Progress on screening films that contain indium by surface energy

Among 13 films that contain indium, we are looking for a surface energy of 0.360 J/m², within 0.050 J/m², calculating one candidate after another with PET-OMat-S in UPET 0.3.1.

Here is the mean nearest-neighbour distance of every candidate, as found in earlier calculations.

```
candidate           crystal structure    film  mean nearest-neighbour distance (Å)
AlGa3InP5(11-20)                  R3m   7.8 Å                                2.376
In3SbP2(100)                    I-4m2   4.3 Å                                2.569
In2AgSn(110)                   P4/mmm   9.4 Å                                3.025
InAlN2(100)                    Pna2_1  14.3 Å                                1.933
GaInN2(010)                        Cm   5.0 Å                                1.965
AlIn2SbAs2(010)                  Imm2   8.6 Å                                2.628
InFeCo2(110)                  Heusler   8.3 Å                                2.478
InNi3Bi(11-20)                  P-6m2   6.4 Å                                2.547
Al2GaIn2As5(11-20)                R3m   8.3 Å                                2.505
Mg2InCuS4(100)                  I-42m  14.0 Å                                2.398
Al2InSb3(11-20)                  P3m1   9.0 Å                                2.714
Al2In3SbAs4(11-20)                R3m   8.6 Å                                2.574
In2PN(11-20)                     P3m1   5.7 Å                                2.232
```

Among films that contain indium, a larger mean nearest-neighbour distance has mostly gone with a lower surface energy in earlier results, so that is our guide here. We began with Al2GaIn2As5(11-20), whose surface energy comes out at 0.515 J/m². Too high. Going to a larger mean nearest-neighbour distance, we tried AlIn2SbAs2(010) (2.628 Å) and got 0.477 J/m². Drawing a straight line through the two latest results, the target should sit at a mean nearest-neighbour distance of roughly 3.007 Å. Among those left, In2AgSn(110) is nearest at 3.025 Å. Its result is 0.347 J/m². With that, we have found the crystal we wanted, and no further candidates need checking.